At what share of Se replaced by S does the mean nearest-neighbour distance of Al2TeSe (single layer) come to 2.494 Å, within 0.003 Å? Calculations with PET-OMAD-S+D3(BJ) in UPET answer this. The available settings are limited to 0, 25, 50, 75 and 100 %.

Starting at 100 %, the result is 2.475 Å. The first run already used a setting at one end of the range, and its result came out too low. That leaves only the settings on one side, so the next run uses 50 %, which gives 2.486 Å. A linear estimate from the last two runs points to about 14 %. The nearest setting we can use is 25 %, and it gives 2.500 Å. The search ends without a match. The target of 2.494 Å falls between the results of the neighbouring settings 25 % and 50 %, yet both miss it by more than the tolerance. Of the two, 25 % comes closest with 2.500 Å. Drawing a straight line between them puts the target at about 36 %.

The table below lists all the runs described above, in the order in which they were made.

```
share replaced (%)  mean nearest-neighbour distance (Å)
100                                               2.475
50                                                2.486
25                                                2.500
```